The question is at which pressure the lattice parameter a of BiSbSe3 (R3m) reaches 4.0085 Å. A tolerance of 0.0080 Å is allowed. Calculations with PBEsol in VASP 6.6.1 answer it. The available settings are 0, 2, 4 and 8 GPa. No others can be used.

A run at 0 GPa comes first. It returns 4.0559 Å.

The value so far is too high. We know that pressure usually shortens the lattice parameters. The next setting is therefore 2 GPa. It gives 4.0123 Å.

That lies within the tolerance. The search took two runs.